The question is which of 11 crystals that contain magnesium has a formation energy of -0.5087 eV/atom, to within 0.1000 eV/atom. The formation energy is calculated for one candidate at a time with SIESTA 5.4.2 at the PBEsol+D3 level.

For each candidate the mean nearest-neighbour distance has been computed before, and the results are set out here.

| candidate | structure | mean nearest-neighbour distance (Å) |
|---|---|---|
| Mg6SiGe2 | Immm | 2.74 |
| MgSnO2 | P4mm | 2.07 |
| MgZnO2 | P-3m1 | 2.11 |
| MgZn2CdO4 | P1 | 1.97 |
| MgCdTe2 | I-42d | 2.78 |
| MgZnO2 | Cm | 1.97 |
| MgF2 | rutile | 1.99 |
| MgCdGe2P4 | I-4 | 2.38 |
| Mg4TeSe3 | P-43m | 2.60 |
| Mg3Zn3Se4O2 | R32 | 2.26 |
| Mg5ZnO6 | Cmmm | 2.10 |

Earlier results for crystals that contain magnesium show that those with a larger mean nearest-neighbour distance mostly have a higher formation energy, and this guides the choice of candidate.

Starting with MgSnO2, one obtains a formation energy of -1.8422 eV/atom. As the result falls short of the target, the next candidate should have a larger mean nearest-neighbour distance. Mg4TeSe3, with 2.60 Å, yields -1.1135 eV/atom. Being too low, the result points towards a larger mean nearest-neighbour distance. The choice falls on MgCdTe2 (2.78 Å), which gives -0.5381 eV/atom. This is the crystal that was looked for, and no further candidates need be examined.